## Looking through films with (11-20) faces for the target ionisation energy

Task: among 16 films with (11-20) faces, locate one whose ionisation energy lies within 0.10 eV of 4.37 eV. Each candidate gets its own PBEsol calculation in VASP.

The table lists the mean nearest-neighbour distance of every candidate, taken from earlier calculations.

```
candidate          crystal structure                    film  mean nearest-neighbour distance (Å)
Ga3In2As4P(11-20)                R3m                   4.1 Å                                2.414
Al5AsP2N2(11-20)                 R3m                   3.6 Å                                2.084
GaInP2(11-20)                   P3m1                   8.0 Å                                2.377
Na6BiSb(11-20)                 P-6m2                   5.4 Å                                3.068
CaMgS2(11-20)                   R-3m                   3.8 Å                                2.459
BiSbTe(11-20)                   P3m1                   6.6 Å                                2.919
BiSb3(11-20)                     R3m                   8.7 Å                                2.920
ZnCdO2(11-20)                   P3m1                  10.1 Å                                1.987
NaInSe2(11-20)                  R-3m                   6.0 Å                                2.686
ZnTe(11-20)                 wurtzite                   4.3 Å                                2.554
LiAgCl2(11-20)                   R3m                   4.0 Å                                2.361
SrCd2SbAs(11-20)                   –  9 Å, As at the surface                                2.818
NaMoO2(11-20)                   R-3m                   5.6 Å                                2.049
GaIn4As5(11-20)                  R3m                   8.5 Å                                2.567
B3SbAs2(11-20)                  P3m1                   3.5 Å                                2.012
AlIn3P4(11-20)                  P3m1                  10.2 Å                                2.454
```

Among films with (11-20) faces, a larger mean nearest-neighbour distance mostly goes with a lower ionisation energy, according to earlier results. The search uses this to pick candidates. Starting candidate B3SbAs2(11-20). Result: 5.21 eV. Above target, so a larger mean nearest-neighbour distance is next: LiAgCl2(11-20) (2.361 Å) gives 6.37 eV. This does not fit the rule of thumb: LiAgCl2(11-20) lands further from the target. Other things besides the mean nearest-neighbour distance matter, so we keep searching. We need a lower value and turn to BiSb3(11-20), with a larger mean nearest-neighbour distance of 2.920 Å. It returns 4.31 eV. This crystal is the one the search looks for, so it stops here.